Of 11 films that contain gold, one was sought with a surface energy of 1.40 J/m², within 0.02 J/m². The surface energy was calculated candidate by candidate, using EAM in LAMMPS. Known from previous calculations, the mean nearest-neighbour distance of the candidates was as follows.

| candidate | crystal structure | film | mean nearest-neighbour distance (Å) |
|---|---|---|---|
| AuPt(11-20) | WC type | 8.3 Å | 2.67 |
| AgAu4(001) | Immm | 7.4 Å | 2.74 |
| Cu3Au2(001) | C2/m | 11.1 Å | 2.56 |
| TiAu4(001) | I4/m | 7.9 Å | 2.82 |
| CuAu3(111) | Cu3Au type | 9.2 Å | 2.69 |
| Ag2Au7(10-10) | P-31m | 8.6 Å | 2.75 |
| CuAu(100) | Pmmn | 8.4 Å | 2.56 |
| AuW(110) | CsCl type | 13.6 Å | 2.79 |
| CoCuAuPt(110) | Pmm2 | 8.9 Å | 2.57 |
| Ag5Au4(110) | I4/mmm | 18.3 Å | 2.81 |
| Ag3Au(111) | Cu3Au type | 7.0 Å | 2.83 |

Among films that contain gold, a larger mean nearest-neighbour distance had mostly gone with a lower surface energy in earlier results. The search was steered by this.

First candidate: AuW(110). Its surface energy came out as 1.09 J/m². The last result was below the target. Next was AuPt(11-20), chosen for its smaller mean nearest-neighbour distance of 2.67 Å, and it gave 1.57 J/m². The last two results, joined by a straight line, placed the target near a mean nearest-neighbour distance of 2.71 Å. The nearest candidate left, CuAu3(111) at 2.69 Å, was run next and gave 1.26 J/m². Stopped the search after three runs. The results and the search rule placed the mean nearest-neighbour distance of the wanted crystal between 2.67 Å and 2.69 Å. No remaining candidate had a mean nearest-neighbour distance in that range. The closest was CuAu3(111), with 1.26 J/m².